The aim is to find which of 10 crystals of space group P4/mmm has a formation energy of −0.44 eV/atom, within 0.08 eV/atom. The formation energy is calculated with r2SCAN in VASP, one candidate at a time. Earlier calculations provide the mean nearest-neighbour distance for every candidate. These values are collected in the following table.

| candidate | mean nearest-neighbour distance (Å) |
|---|---|
| TaRuPb2O6 | 2.13 |
| Ca2MgAsN | 2.43 |
| Zr2TaAlW4 | 2.81 |
| TaPbNO2 | 2.19 |
| CdGeSe2 | 2.83 |
| ZrHfRu4Si4 | 2.49 |
| PbSb | 3.13 |
| TiTaC2 | 2.20 |
| NbMoC2 | 2.21 |
| BaSn2PbO6 | 2.22 |

Previous work on crystals of space group P4/mmm indicates that a larger mean nearest-neighbour distance usually accompanies a higher formation energy. This relation helps decide which candidate to try next. The first candidate is Ca2MgAsN, and its formation energy comes out as −1.17 eV/atom. As the result falls short of the target, we turn to a crystal with a larger mean nearest-neighbour distance, namely CdGeSe2 (2.83 Å), which yields −0.39 eV/atom. Its result matches the target of −0.44 eV/atom within the tolerance, so the search stops after two runs with this crystal.